Question: which of 13 crystals with the cubic perovskite structure that contain fluorine reaches a lattice parameter a of 4.0747 Å, within 0.0200 Å? I compute candidates one by one using PBE in VASP. Known values of the mean atomic mass for the candidates:

| candidate | mean atomic mass (u) |
|---|---|
| LiSnF3 | 36.5 |
| KMgF3 | 24.1 |
| KFeF3 | 30.4 |
| YWF3 | 65.9 |
| CrBiF3 | 63.6 |
| CsCdF3 | 60.5 |
| NaYbF3 | 50.6 |
| LaNbF3 | 57.8 |
| KZnF3 | 32.3 |
| NaWF3 | 52.8 |
| TiBrF3 | 37.0 |
| CsPbF3 | 79.4 |
| NbAlF3 | 35.4 |

I rely on a trend from earlier results for crystals with the cubic perovskite structure that contain fluorine: those whose mean atomic mass is higher mostly have a lattice parameter a that is larger.

1. I start with YWF3, which gives 4.2971 Å.
2. The result is above the target. Next is NaWF3, whose mean atomic mass is lower at 52.8 u. It gives 4.0693 Å.

That puts it within the tolerance of the target, so this is the crystal sought, found after two runs.